Goal: find which of 12 crystals of space group P3m1 has a transverse speed of sound of 2.00 km/s, within 0.08 km/s. Candidates are calculated one at a time with MACE-MPA-0 in MACE 0.3.16.

The table lists the mean nearest-neighbour distance of each candidate as obtained in earlier calculations.

```
candidate   mean nearest-neighbour distance (Å)
Zn3HgSe2S2                               2.4468
ZrHfTiS6                                 2.5367
AlGaInN3                                 1.9550
In3SbP2                                  2.6174
HfW2Mo3C6                                2.1897
Mg4HfGeO8                                1.9206
TaNbC                                    2.1929
Al3P2N                                   2.1466
ZnHg3Se2S2                               2.5601
NbSiC2                                   1.9787
AlIn2AsP2                                2.4951
B2PN                                     1.7006
```

Earlier results show that for crystals of space group P3m1 the mean nearest-neighbour distance and the transverse speed of sound mostly move in opposite directions: a larger mean nearest-neighbour distance, a lower transverse speed of sound. The choice follows this rule.

The first candidate is AlIn2AsP2, with a transverse speed of sound of 2.56 km/s.

Since the value is too high, we pick In3SbP2, whose mean nearest-neighbour distance is larger at 2.6174 Å. The result is 2.03 km/s.

With the target, 2.00 km/s, met, this is the crystal sought. The search ends after two runs.